**Searching point defects in crystals that contain nitrogen for a target change in volume per atom**

Which of 12 point defects in crystals that contain nitrogen has a change in volume per atom of 2.30 %, within 0.20 %? We calculate the change in volume per atom for one candidate at a time, with PET-OMat-S in UPET 0.3.1.

Here is the distance to the site's neighbours of each candidate, as known from earlier calculations.

```
candidate   crystal structure                      defect  mean distance to neighbours (Å)
Sn3N4                  P6_3/m  Ge-doped, cell of 28 atoms                           2.3928
Zr2HfCN2                 I4mm  Mo-doped, cell of 30 atoms                           2.3218
TiMoN2                   C2/m   V-doped, cell of 32 atoms                           2.1120
Si3N4                    P31c  Ge-doped, cell of 28 atoms                           1.8359
Sc3InN4                  Pmmm  Cd-doped, cell of 32 atoms                           2.3781
Al2AsN                   P3m1  Si-doped, cell of 36 atoms                           2.4179
ZrTiCN                   P4mm   B-doped, cell of 32 atoms                           2.2510
ZrMoN2                  P-6m2  Pb-doped, cell of 36 atoms                           2.5585
ScInN2                   R-3m  Pb-doped, cell of 28 atoms                           2.4264
ScGaN2                   R-3m   Y-doped, cell of 28 atoms                           2.3169
AlGaAsN                   R3m  Fe-doped, cell of 28 atoms                           1.9192
ZrSi2Ge3N8               Imm2  Ga-doped, cell of 28 atoms                           2.0754
```

For point defects in crystals that contain nitrogen, earlier results link the two properties: when the distance to the site's neighbours is larger, the change in volume per atom is mostly larger. We choose candidates with this in mind.

We start with Cd-doped Sc3InN4. The result is 0.43 %. Too low. Pb-doped ZrMoN2 has a larger distance to the site's neighbours, 2.5585 Å. Its result is 2.38 %. This is the crystal we are looking for, so the search ends.